At which share of Sn replaced by Ge does the mean nearest-neighbour distance of SiSn (zinc blende) reach 2.4674 Å, within 0.0100 Å? Calculations with PET-OMat-S in UPET answer this. Runs are possible only at 0, 25, 50, 75 and 100 %.

The first run, at 0 %, gives 2.6291 Å. At the extreme setting of the first run, the value is too high. This leaves settings on one side only. The search moves to 25 %. It gives 2.5296 Å. By a straight line through the last two results, the target lies at about 41 %. The nearest setting available is 50 %. There the result is 2.4982 Å. A straight line through the last two runs reaches the target near 75 %. The nearest available setting is 75 %, which gives 2.4634 Å. The result is close enough to the target. No further runs are needed.

Below is every run from this search, earliest first.

```
share replaced (%)	mean nearest-neighbour distance (Å)
0	2.6291
25	2.5296
50	2.4982
75	2.4634
```